**Search among films that contain titanium for a set electron affinity**

This memo tracks a search over 11 films that contain titanium. Target electron affinity: 2.972 eV, within 0.030 eV. Runs use HSE06 in the unnamed plane-wave code, one crystal at a time. Geometry relaxation was done with a different method, PBE, before these calculations. From earlier calculations, the band gap of every candidate is known. It is listed below.

```
candidate,crystal structure,film,band gap (eV)
SrCaTi2O6(100),I-42m,10.9 Å,4.098
Mg2TiGeO6(0001),–,"9 Å, Ge at the surface",5.080
TiO2(010),Pbca,9.3 Å,4.210
SrTiO3(100),I4/mcm,11.1 Å,4.012
Li2TiCoO4(010),C2/m,5.9 Å,3.739
Mg2TiSiO6(0001),–,"9 Å, Si at the surface",5.072
Sr2ZrTiO6(100),I4/m,11.4 Å,4.493
Mg2TiSnO6(0001),–,"9 Å, Sn at the surface",3.591
SrZrTiPbO6(100),I-4,11.4 Å,3.869
MgTiO3(0001),–,"9 Å, Ti at the surface",3.625
TiZnO3(010),Pna2_1,5.1 Å,4.546
```

The choice follows a trend seen in earlier results. For films that contain titanium, those with a larger band gap mostly have a larger electron affinity.

1. First candidate: Mg2TiGeO6(0001). Its electron affinity is 3.226 eV.
2. Above target. Next candidate: Mg2TiSiO6(0001), whose band gap is smaller at 5.072 eV. Result: 3.273 eV.
3. Mg2TiSiO6(0001) went the wrong way. So the band gap is not all that counts. We go on. To bring the value down, Sr2ZrTiO6(100) is taken next, with a smaller band gap of 4.493 eV. It gives 2.522 eV.
4. Too low, so we look for a larger band gap. TiZnO3(010) has 4.546 eV. It gives 2.982 eV.

This crystal fits the target 2.972 eV. The search ends here, after four runs.